Tuning the mean nearest-neighbour distance of NbWMo (Fmm2) by thickness of a film with (010) faces

Objective: find the thickness of a film with (010) faces at which the mean nearest-neighbour distance of NbWMo (Fmm2) reaches 2.720 Å within 0.002 Å. Each run is a MACE-MPA-0 calculation in MACE. Runs are available only at the following settings: 4.5, 6.8, 9 and 11.3 Å.

Starting at 9 Å, the result is 2.724 Å. This is above the target. One run does not show in which direction to move, so a second run is made at 6.8 Å. It gives 2.720 Å. This meets the target within the tolerance, which concludes the search.